# Exercise: tuning the volume per atom of ScInN2 (Pmm2) through the biaxial strain in the (001) plane

The volume per atom of ScInN2 (Pmm2) depends on the biaxial strain in the (001) plane. We look for the biaxial strain in the (001) plane at which it equals 11.972 Å³, within 0.030 Å³. All runs use MACE-MPA-0 in MACE. Only the settings -1.5, -0.75, 0, +0.75 and +1.5 % are available for the calculations.

Step 1: run at +0.75 %. The value is 12.344 Å³. We have a value that is too high. It is known that stretching a crystal usually gives it more volume. That points the search toward -0.75 %. With -0.75 % we obtain 12.082 Å³. From the last two points, a straight line predicts the target at roughly -1.38 %. We choose -1.5 %, which is closest. The result is 11.956 Å³. This lies within the tolerance, so we are done.